For Fe2CoGe (F-43m), which biaxial strain in the (110) plane brings the density of states near the Fermi level to 0.720 states/eV per atom, within 0.005 states/eV per atom? We calculate it with r2SCAN, using GPAW 26.7.0. Only -2, -1, 0, +1 and +2 % are possible settings for a run here.

We start at 0 % and get 0.673 states/eV per atom. The value falls short, but one run gives no direction. At +1 % we get 0.703 states/eV per atom.

From the last two runs, a straight line gives about +1.6 %. Closest available is +2 %, which gives 0.730 states/eV per atom. +1 % and +2 % are neighbouring settings, and the target of 0.720 states/eV per atom lies between their results. Neither result is within the tolerance, though. The closer one is +2 %, at 0.730 states/eV per atom. A straight line between the two results reaches 0.720 states/eV per atom at about +1.6 %.